Reaching a chosen density in HfNbO4 (I4_1/amd) by adjusting biaxial strain in the (100) plane

At which biaxial strain in the (100) plane does the density of HfNbO4 (I4_1/amd) reach 8.71 g/cm³, within 0.01 g/cm³? To answer this, calculations with PBE in VASP are run at several settings. For this question we are restricted to runs at -0.75, 0, +0.75 and +1.5 %.

The first run, at +0.75 %, gives 8.62 g/cm³. The result up to this point is too low. It is known that stretching a crystal usually lowers its density, so the setting has to be shifted accordingly, and with 0 % the calculation gives 8.71 g/cm³. This meets the target of 8.71 g/cm³ within the tolerance, and so the search is finished.